The biaxial strain in the (100) plane at which the volume per atom of Nb2WMo (P2/m) reaches 16.503 Å³, within 0.020 Å³, is sought by calculations with r2SCAN in VASP. Calculations can be carried out at -3.6, -2.4, -1.2 and 0 % and at no other settings.

The initial calculation is performed at 0 % and yields 16.725 Å³. The value obtained so far is too high. Since stretching a crystal usually gives it more volume, −2.4 % was run next, and 16.497 Å³ was obtained. This lies within the tolerance of the target, and the search is stopped here. Interpolation between the runs places exactly 16.503 Å³ at about −2.34 %.